Here I determine the biaxial strain in the (110) plane at which InP (zinc blende) reaches a minimum optical phonon frequency of 315 cm⁻¹, within 1 cm⁻¹, by calculation with LDA in CP2K. Runs are only possible at -2, -1, +1 and +2 %.

I start at −1 %, which gives 311 cm⁻¹. This is too low, and one run does not tell me which way to go, so I try +2 %. It gives 292 cm⁻¹.

From the last two points, a straight line gives roughly −1.6 %. The closest setting I can use is −2 %, and it gives 315 cm⁻¹. With this I have met the target of 315 cm⁻¹ after three runs.